The target is a lattice parameter b of 3.448 Å for Si7Ge4C3 (Imm2), within 0.004 Å. The setting to vary is pressure. Each run uses LDA in CP2K 2026.2. The settings at which a calculation may be performed are restricted to 0, 2.5, 5 and 10 GPa.

The first result is 3.497 Å. It comes from the run at 0 GPa. So far the result was too high. It is known that pressure usually shortens the lattice parameters. That pointed to 2.5 GPa as the next setting. The run gave 3.473 Å.

A linear estimate from the last two runs points to about 5.1 GPa. The run at 5 GPa is the nearest possible. Its value is 3.451 Å. The target is met within the tolerance. That ends the search after three runs.